Which of 11 crystals of space group R3m that contain antimony has a density of states near the Fermi level of 0.340 states/eV per atom, within 0.010 states/eV per atom? We calculate the density of states near the Fermi level for one candidate at a time, using PBE in SIESTA 5.4.2. We start from what is known. The following table lists the mean atomic mass of each candidate.

| candidate | mean atomic mass (u) |
|---|---|
| B4Sb2PN | 41 |
| Mn2CoAuSb2 | 102 |
| InBSb2 | 92 |
| Mn2CoAgSb2 | 87 |
| AlBSb2 | 70 |
| ZnSiSb2 | 84 |
| NbSbF | 78 |
| Mn2CoCuSb2 | 79 |
| YSc2Al2Sb5 | 84 |
| Al3Sb2As3P2 | 61 |
| MgIrSb2 | 115 |

We can make use of earlier results for crystals of space group R3m that contain antimony. In those, the mean atomic mass and the density of states near the Fermi level mostly rise together, so a higher mean atomic mass points to a higher density of states near the Fermi level.

We begin with B4Sb2PN. Its density of states near the Fermi level comes out as 0.097 states/eV per atom.

That is too low, so next we pick a crystal with a higher mean atomic mass: AlBSb2, at 70 u. It gives 0.032 states/eV per atom.

The rule of thumb fails for AlBSb2. Its result lies further from the target, so the mean atomic mass does not tell the whole story. We go on. We are below the target, so the next crystal should have a higher mean atomic mass. Mn2CoAuSb2 fits, with 102 u, and gives 0.342 states/eV per atom.

We are now within the tolerance, so this is the crystal the search was meant to find.